### Finding a crystal with a set formation energy among crystals that contain molybdenum

Which of 13 crystals that contain molybdenum has a formation energy of −0.5069 eV/atom, within 0.0300 eV/atom? We calculate the formation energy one candidate at a time with PBE in CP2K. For each candidate, the mean atomic mass is known in advance:

| candidate | mean atomic mass (u) |
|---|---|
| TaMo (Cmmm) | 138.45 |
| MoC (NiAs type) | 53.98 |
| WMoC2 (Imm2) | 75.95 |
| W2Mo (Cmmm) | 154.54 |
| NbNi6Mo (P-6m2) | 67.63 |
| Ti2MoSiC2 (P-6m2) | 40.63 |
| TaMoN2 (P4/mmm) | 76.23 |
| MoSe3 (ReO3 type) | 83.22 |
| NbMoN2 (P3m1) | 54.22 |
| NbW2MoO8 (Cmmm) | 57.04 |
| Ti2WMoCN (Imm2) | 66.92 |
| TiMoSi2 (Pmn2_1) | 50.00 |
| W2Mo2Si5Ge3 (Amm2) | 76.49 |

Earlier results for crystals that contain molybdenum show that those with a higher mean atomic mass mostly have a higher formation energy. We use this to guide the choice.

Candidate one: W2Mo. Result: 0.0009 eV/atom. The last value is too high. A lower mean atomic mass points to TaMo, at 138.45 u, which gives −0.1103 eV/atom. From the last two results, a linear estimate places the target at a mean atomic mass of about 81.06 u. Among the candidates left, MoSe3 with 83.22 u is nearest. It gives 0.1583 eV/atom. This step, to MoSe3, went against the expected trend and away from the target. So the mean atomic mass is only part of the picture, and the search continues. Since the result is too high, the next candidate should have a lower mean atomic mass. We choose Ti2MoSiC2, with 40.63 u, and obtain −0.6732 eV/atom. A straight line through the last two results puts the target at a mean atomic mass of about 49.15 u. Of the remaining candidates, TiMoSi2 comes closest, with 50.00 u, and gives −0.4960 eV/atom. The value is within the tolerance, so the search ends with this crystal after five runs.